The question is which of 9 crystals of space group Pmm2 has a mean nearest-neighbour distance equal to 2.502 Å to within 0.020 Å. Candidates are calculated one after another with r2SCAN, using VASP 6.6.1.

Known values of mean atomic mass for all candidates:

| candidate | mean atomic mass (u) |
|---|---|
| Al2Ni3Cu3 | 52.59 |
| TiTa2NbSi8 | 60.61 |
| Si11Ge | 31.80 |
| Co4Ni5Cu3 | 59.99 |
| ZnIn2SnSb4 | 112.60 |
| Ca2CdGeO5 | 38.35 |
| Zr2TiTaSi4 | 65.45 |
| Ba3ZrTi2O9 | 49.53 |
| In3SbAsP | 95.35 |

Selection rule, valid for crystals of space group Pmm2: a higher mean atomic mass mostly indicates a larger mean nearest-neighbour distance, according to earlier results.

Candidate 1: Si11Ge. Calculated mean nearest-neighbour distance: 2.357 Å. Below target. Selecting a higher mean atomic mass: Al2Ni3Cu3, mean atomic mass 52.59 u, result 2.509 Å. The value lies within the tolerance around the target of 2.502 Å, so this crystal is the one sought.